**Searching crystals that contain sodium for a target density**

This search goes through 11 crystals that contain sodium one at a time, calculating the density with PET-OMat-S in UPET 0.3.1, until one reaches 3.696 g/cm³ within 0.090 g/cm³. The candidates with their known mean atomic mass:

```
candidate   structure  mean atomic mass (u)
Cs2NaYCl6       Fm-3m                    59
NaLi2Bi       Heusler                    61
NaCrSeS           R3m                    47
Na4HgSb2         R-3m                    77
KNa3Ga6          I4mm                    53
NaTiNCl           R3m                    30
NaTiSnBiO6         R3                    49
NaAlH2CO5        Imma                    14
NaLaS2           R-3m                    57
Na3In2Cl5        C2/m                    48
Na3BN2         P2_1/c                    18
```

The choice is guided by earlier results for crystals that contain sodium: in these, a higher mean atomic mass usually comes with a higher density. Starting with Cs2NaYCl6, we obtain 3.026 g/cm³. Too low. A higher mean atomic mass should help, so Na4HgSb2 (77 u) comes next, giving 3.678 g/cm³. This is the crystal sought, so the search ends here.